I want to find the thickness of a film with (110) faces at which the minimum direct gap of PbS (rock salt) reaches 0.93 eV, within 0.06 eV, using PBEsol calculations in Quantum ESPRESSO 7.5. For this, I am restricted to runs at 4.2, 8.3, 12.5 and 16.7 Å.

Run 1 at 4.2 Å: 1.92 eV.

My starting point was already at the end of the range, and the result there was too high. That leaves only one direction to go, so the next run was 12.5 Å, which gave 0.97 eV.

This is within tolerance, so the search ends after two runs.